Among 10 crystals that contain tantalum, one with a density of states near the Fermi level of 0.32 states/eV per atom, within 0.02 states/eV per atom, was searched for by calculating candidates one by one with PBEsol in GPAW 26.7.0.

For every candidate, the mean atomic mass is available beforehand, as listed below.

| candidate | structure | mean atomic mass (u) |
|---|---|---|
| HfTaSi4 | Amm2 | 78.63 |
| TaPt2Te2Se4 | C2/m | 126.91 |
| TaC | P3m1 | 96.48 |
| TaWMoP3 | Amm2 | 92.28 |
| TiTa | P4/nmm | 114.41 |
| TiTaMoP3 | P3m1 | 69.61 |
| TaAlCo | Cmmm | 88.95 |
| TaNb2C3 | P-3m1 | 67.13 |
| TaW3Si3Ge | Pmm2 | 111.17 |
| TaN | wurtzite | 97.48 |

Among crystals that contain tantalum, a higher mean atomic mass has mostly gone with a higher density of states near the Fermi level in earlier results. The search was guided by this relation. We began with TiTa, whose density of states near the Fermi level comes out as 1.80 states/eV per atom. Next, TiTaMoP3 was chosen for its lower mean atomic mass of 69.61 u, since the previous value was too high. It yields 0.38 states/eV per atom. Assuming a linear relation between the last two points, the target corresponds to a mean atomic mass of roughly 67.72 u. Among the candidates left, TaNb2C3 is closest at 67.13 u, and it yields 0.33 states/eV per atom. Since its value matches the target of 0.32 states/eV per atom within the tolerance, this crystal is the one that was looked for.